### Screening crystals that contain tin for a target density

The question is which of 11 crystals that contain tin has a density of 2.561 g/cm³, within 0.300 g/cm³. I calculate the density with r2SCAN in the unnamed code, one candidate at a time. For each candidate, the mean atomic mass is already known. The table gives it.

```
candidate    structure  mean atomic mass (u)
Sn5PbTe6          C2/m                130.53
PdPtSnBi          P3m1                157.30
Si3SnO8             P1                 27.58
TiSn3O8           P3m1                 44.33
Cs2Sn2I3Br3       Cmmm                112.37
Al2Sn             Pnnm                 57.56
Pd3Sn           I4/mmm                109.49
GeSn5N8             Pm                 55.59
SiGe4SnN8          R3m                 39.24
Mg8SiGe2Sn      I4/mmm                 40.54
Si6GeSn5          P31m                 69.56
```

Among crystals that contain tin, a higher mean atomic mass mostly goes with a higher density, according to earlier results. That guides which candidate I try. Si6GeSn5 goes first, at 4.427 g/cm³. Since the result lies above the target, I pick TiSn3O8, whose mean atomic mass is lower at 44.33 u. It gives 2.673 g/cm³. This lies within the tolerance, so the search ends with this crystal after two runs.